I looked for one of 11 crystals of space group Pmm2 with a maximum zone-centre phonon frequency without LO shift of 266.36 cm⁻¹ within 20.00 cm⁻¹, calculating the candidates one by one with PET-OMat-S in UPET. Here are the candidates with their mean atomic mass, which we already know:

```
candidate   mean atomic mass (u)
Al2Ni3Cu3                   52.6
ZrTa3C4                     85.3
Zr2TiNbSi4                  54.4
KScHf2O6                    53.7
Cu3AsP                      59.3
TaCo2Ni                     89.4
TiGeSnC                     62.8
W3Mo5N8                     71.5
Pb2SeS                     131.4
NiPd2Pt                    116.7
ZnFeNiAu                    94.2
```

I chose candidates with one trend in mind: in earlier results for crystals of space group Pmm2, those with a higher mean atomic mass tend to have a lower maximum zone-centre phonon frequency without LO shift.

Cu3AsP was calculated first and gave a maximum zone-centre phonon frequency without LO shift of 343.37 cm⁻¹.

With the result too high, I turned to W3Mo5N8, which has a higher mean atomic mass (71.5 u), and obtained 607.39 cm⁻¹.

The value for W3Mo5N8 moved away from the target rather than towards it, a sign that the mean atomic mass alone doesn't decide things. Being above the target, this pointed towards a higher mean atomic mass, so I took NiPd2Pt next, with a mean atomic mass of 116.7 u, and got 215.10 cm⁻¹.

With the result too low, I turned to ZnFeNiAu, which has a lower mean atomic mass (94.2 u), and obtained 231.29 cm⁻¹.

That is too low, so the next candidate had a lower mean atomic mass: TaCo2Ni, at 89.4 u. It gave 256.75 cm⁻¹.

So this is the crystal in question, and the search ended after five runs.